## Tuning TiAg (P4/nmm) to a target density by way of the biaxial strain in the (110) plane

This search looks for the biaxial strain in the (110) plane that brings the density of TiAg (P4/nmm) to 7.379 g/cm³, within 0.004 g/cm³, using MACE-MPA-0 in MACE. The settings open to us are limited to -0.8, 0, +0.8 and +1.6 %.

A first calculation at 0 % yields 7.348 g/cm³. Stretching a crystal usually lowers its density. With the current value too low, that points to -0.8 %, which gives 7.382 g/cm³. Target reached within the tolerance after two runs, so no further runs are needed.